## Which biaxial strain in its plane gives the wanted effective electron mass for Mo2TeS3 (single layer)

For Mo2TeS3 (single layer), I need the biaxial strain in its plane that brings the effective electron mass to 0.403 mₑ, within 0.010 mₑ. The runs use r2SCAN in VASP. I can only run the calculation at -1.5, 0, +1.5 and +3 %.

I begin with 0 % and get 0.475 mₑ.

Above the target. To find the direction, I add a run at -1.5 %. It gives 0.915 mₑ.

The step went the wrong way. At +1.5 %, on the other side, I get 0.435 mₑ.

Right direction, but not far enough. I go on to +3 %. It gives 0.410 mₑ.

That is within the tolerance, so I stop here.

The runs described above, in the order they were made:

```
strain (%)  electron mass (mₑ)
0                        0.475
-1.5                     0.915
1.5                      0.435
3                        0.410
```